**Search for the pressure at which Al3Ga5As8 (Cm) reaches a target lattice parameter c**

Which pressure gives Al3Ga5As8 (Cm) a lattice parameter c of 6.827 Å, within 0.010 Å? This is determined with r2SCAN in VASP. Runs are possible only at the following settings: 0, 2, 4 and 8 GPa.

Starting at 0 GPa gives 6.922 Å. So far the result is too high, and because pressure usually shortens the lattice parameters, the search moves to 2 GPa: 6.862 Å.

Taking the last two runs as a straight line, the target falls at about 3.2 GPa. The closest setting available, 4 GPa, yields 6.807 Å. No setting meets the tolerance. The target of 6.827 Å lies between the results for the neighbouring settings 2 GPa and 4 GPa, but neither is close enough. The closer is 4 GPa, with 6.807 Å. A straight line between the two reaches the target at about 3.3 GPa.